## Crystals that contain mercury screened for a target maximum zone-centre phonon frequency without LO shift

From a set of 14 crystals that contain mercury, a crystal with a maximum zone-centre phonon frequency without LO shift of 219.0 cm⁻¹ (tolerance 9.0 cm⁻¹) is sought. The calculations are carried out with Stillinger-Weber in LAMMPS, for one candidate at a time. For each candidate, the bulk modulus is available from earlier work and appears in the table below.

```
candidate    structure  bulk modulus (GPa)
Zn3HgTe4            Cm                52.7
Hg4Te3Se         P-43m                44.4
ZnHg2SeS2        I-4m2                66.9
Cd5HgSe4S2        P3m1                55.7
ZnCd2HgSe4        P3m1                56.4
Hg3SeS2           P3m1                62.4
Hg7Se3S4           R3m                60.7
CdHg2Te2S         Imm2                47.4
Zn5Hg2TeS6         R3m                96.0
Zn4Hg4SeS7        P3m1                80.7
Hg5TeSe4         I-4m2                48.9
CdHg4S5           Imm2                67.0
Zn3HgTe3S         P3m1                63.5
Cd2Hg2Te3Se         Pm                44.6
```

Earlier results for crystals that contain mercury show that those with a higher bulk modulus mostly have a higher maximum zone-centre phonon frequency without LO shift. This trend guides the choice of the next candidate.

For the first candidate, Cd5HgSe4S2, the calculation yields 365.6 cm⁻¹. With the value too high, Cd2Hg2Te3Se is chosen next for its lower bulk modulus of 44.6 GPa. The calculation returns 217.1 cm⁻¹. With this result inside the tolerance, the crystal sought has been found after two runs.